**Screening crystals of space group I4/mmm by maximum zone-centre phonon frequency without LO shift**

Which of 10 crystals of space group I4/mmm has a maximum zone-centre phonon frequency without LO shift of 527.2 cm⁻¹, within 20.0 cm⁻¹? The maximum zone-centre phonon frequency without LO shift is calculated for one candidate at a time with MACE-MPA-0 in MACE.

Earlier calculations provide the bulk modulus of every candidate. The table shows them.

```
candidate  bulk modulus (GPa)
Hf3CN2                 290.76
Al3Fe2                 149.09
Ba3Sc2O6                94.24
Co3Ag                  165.89
Ti2VC3                 296.85
Ba3Zr2Te7               41.26
FeNi2Pd                184.84
Mn2FeCo2               154.62
Sn3Te2S                 41.21
FeCo4                  160.60
```

The candidates are crystals of space group I4/mmm. In earlier results for such crystals, a higher bulk modulus mostly went with a higher maximum zone-centre phonon frequency without LO shift. This rule guides the search.

The search starts with FeCo4. The result is 221.7 cm⁻¹. Since this falls short of the target, the search moves to a higher bulk modulus. Ti2VC3 has 296.85 GPa and gives 640.2 cm⁻¹. This is above the target. A candidate with a lower bulk modulus is needed, and Hf3CN2 (290.76 GPa) is chosen. It gives 513.2 cm⁻¹. This is the crystal sought. The search took three runs.